# Searching crystals that contain zinc for a crystal with a target shear modulus

The task was to identify, among 13 crystals that contain zinc, a crystal with a shear modulus of 25.20 GPa ± 1.00 GPa. I calculated candidates one by one using CHGNet 0.3.0 in the chgnet package. I start from the volume per atom of the candidates, which earlier calculations have already determined. The values are listed below.

| candidate | volume per atom (Å³) |
|---|---|
| ZnAg3 (Cu3Au type) | 17.2 |
| ZnAg (CsCl type) | 16.1 |
| ZnTeO4 (P2/c) | 11.6 |
| LiZnAs (half-Heusler) | 17.8 |
| ZnCd3S4 (P-43m) | 24.7 |
| ZnCd3Se4 (P-43m) | 28.2 |
| MgZnCd2O4 (R3m) | 14.7 |
| ZnS (rock salt) | 16.7 |
| ZnFeNiO4 (Imma) | 10.7 |
| ZnF2 (Pbcn) | 12.0 |
| ZnCdNi4O8 (I-4m2) | 11.0 |
| CaZn5 (P6/mmm) | 17.9 |
| MgZn4CdO6 (P3m1) | 13.1 |

Earlier results for crystals that contain zinc link the two properties: a larger volume per atom mostly means a lower shear modulus. I pick the candidate accordingly. Starting candidate: ZnFeNiO4, result 35.23 GPa. Since the value exceeds the target, I took ZnAg, whose volume per atom is larger at 16.1 Å³. The result was 4.38 GPa. Linear estimate: volume per atom of about 12.5 Å³. Nearest remaining candidate: ZnF2, 12.0 Å³. Result: 25.17 GPa. With this result inside the tolerance, I have found the crystal, after three runs.